Among 11 films that contain nickel, which one has a maximum atomic spin moment of 0.86 μB, to within 0.10 μB? Each candidate is calculated in turn with PBEsol, using Quantum ESPRESSO.

For each candidate the density of states near the Fermi level is known from earlier work, and the values are shown below.

```
candidate       crystal structure                     film  DOS within 0.2 eV of the Fermi level (states/eV per atom)
CoNiPd(11-20)                P3m1                    6.5 Å                                                       1.18
FeNiPd(010)                  Imm2                    3.5 Å                                                       1.31
NiPd(10-10)                 P-3m1                    4.6 Å                                                       1.88
Mn2CoNiP2(100)             Pmn2_1                    6.8 Å                                                       0.72
CoNi(11-20)                  R-3m                    4.9 Å                                                       1.36
CoNi2Pt2(010)                Imm2                    7.2 Å                                                       1.34
NiAgAu(0001)                    –  14 Å, Ni at the surface                                                       1.29
MnCoNiPd(110)                Pmm2                    8.5 Å                                                       0.94
Ni2Cu(001)                      –  10 Å, Cu at the surface                                                       1.23
CoNiB(110)                   Fmmm                    5.3 Å                                                       1.05
Fe2Ni(110)                 I4/mmm                    6.9 Å                                                       1.05
```

For films that contain nickel, previous calculations suggest that as the density of states near the Fermi level rises, the maximum atomic spin moment tends to fall. We choose the next candidate on that basis. We start with FeNiPd(010). Its maximum atomic spin moment is calculated to be 3.01 μB. The value lies above the target, and the next choice is therefore NiPd(10-10), with a higher density of states near the Fermi level of 1.88 states/eV per atom. Its result is 0.89 μB. As this falls within the tolerance, the search ends with this crystal, after two runs in total.